**Finding a wanted band gap among crystals that contain magnesium**

The search covers 11 crystals that contain magnesium for a band gap of 2.942 eV, within 0.200 eV. Each candidate is run separately with HSE06@PBE in GPAW. The structures were relaxed beforehand with PBEsol, a different method.

Known mean atomic mass of the candidates:

```
candidate     structure  mean atomic mass (u)
MgAl2O4             R3m                  20.3
Mg3ZnSe4          P-6m2                  56.8
MgSiO3             R-3c                  20.1
MgS           rock salt                  28.2
MgGeSb2          Pna2_1                  85.1
MgBeHg2S4          P3m1                  70.3
Mg2SeS           P4/mmm                  39.9
MgZnTeSe           P3m1                  74.1
MgSiN2              R3m                  20.1
LiMgP      half-Heusler                  20.7
KMgP             P4/nmm                  31.5
```

Earlier results for crystals that contain magnesium show that a higher mean atomic mass mostly goes with a smaller band gap, which guides the choice.

MgAl2O4 comes first. Its band gap is 6.433 eV. To come down, the next choice is MgZnTeSe, whose mean atomic mass of 74.1 u is higher. It gives 2.537 eV. A straight line through the two latest results reaches the target at a mean atomic mass of about 68.5 u. Next is MgBeHg2S4, the closest left at 70.3 u, giving 1.190 eV. The result for MgBeHg2S4 moved away from the target, against the rule of thumb, so mean atomic mass is not all that counts. The search goes on. To go up, the next choice is Mg2SeS, whose mean atomic mass of 39.9 u is lower. It gives 3.142 eV. This crystal fits the target, so the search stops here.